Target mean nearest-neighbour distance of MgSiN2 (Pna2_1): determination of the thickness of a film with (100) faces

The thickness of a film with (100) faces is sought at which MgSiN2 (Pna2_1) has a mean nearest-neighbour distance of 1.7691 Å within 0.0020 Å. Each run is a PET-OMAD-S calculation in UPET 0.3.1. Settings other than 5.3, 7.9, 10.6 and 13.2 Å are not available.

The search begins at 10.6 Å, giving 1.7838 Å. This is too high, and one run does not show which way to go, so a second run follows at 5.3 Å. It gives 1.7478 Å. The target lies between the results at 5.3 Å and 10.6 Å, so the next run is at 7.9 Å, between them. It gives 1.7685 Å. The result is within the tolerance, so the search stops here, after three runs.